**Selection of crystals that contain nitrogen by minimum direct gap**

Which of 12 crystals that contain nitrogen has a minimum direct gap of 3.144 eV, within 0.100 eV? The minimum direct gap is calculated for one candidate at a time with WC in Quantum ESPRESSO. The crystal structures were relaxed beforehand with PBE. Each candidate's mean atomic mass, known in advance, is given below.

```
candidate           mean atomic mass (u)
Sc8AlInN10 (R-3m)                  32.08
Y2Sc2InN5 (I4/mmm)                 45.26
Y2AlGaN4 (P3m1)                    41.32
Sc7InN8 (C2/m)                     33.85
ScAlN2 (P3m1)                      24.99
Sc2Al3BN6 (P3m1)                   22.14
AlGa2N3 (P-3m1)                    34.74
Ga2InBN4 (Pm)                      40.14
Si5PbN8 (R-3m)                     32.83
Si3N4 (I-43d)                      20.04
Sc2AlGaB2N6 (Cm)                   24.36
NaNO2 (Imm2)                       17.25
```

Among crystals that contain nitrogen, a higher mean atomic mass has mostly gone with a smaller minimum direct gap in earlier results. The choice of candidates follows this rule.

Y2AlGaN4 is taken first and gives 1.459 eV. Since the value is too low, ScAlN2 follows, with its lower mean atomic mass of 24.99 u. The result is 3.119 eV. It is thus the crystal sought, found after two runs.